Goal: a gap between filled and empty levels of 0.79 eV for Si3N4 (P6_3/m), within 0.08 eV, by adjusting the share of Si replaced by Nb. All runs use r2SCAN in VASP. The workflow only runs at a fixed set of settings, so I can choose among 0, 4.17, 8.33 and 16.67 % and no other values.

Starting at 16.67 %, I get 0.00 eV. Run one was made at the extreme setting and fell short of the target. With the remaining settings all on one side, 8.33 % came next. Its result was 0.54 eV. From the last two runs, a linear estimate gives roughly 4.5 %. I use 4.17 %, as close as the settings allow, and get 0.94 eV. The search ends without a match. The target of 0.79 eV lies between the results for 4.17 % and 8.33 %, two neighbouring settings, but neither result is within the tolerance. The closest is 4.17 %, with 0.94 eV. A straight line between the two results reaches the target at about 5.7 %.